The pressure at which Y4SiO8 (C2/m) reaches a target lattice parameter b

Which pressure gives Y4SiO8 (C2/m) a lattice parameter b of 3.3771 Å, within 0.0020 Å? We address this with SevenNet-l3i5 calculations in SevenNet. Calculations are available only at 0, 1.5, 3 and 6 GPa.

Our first run uses 1.5 GPa and returns 3.3654 Å.

The current result is too low. It is known that pressure usually shortens the lattice parameters. This points to 0 GPa, which yields 3.3764 Å.

It matches 3.3771 Å within the tolerance. The search ends after two runs.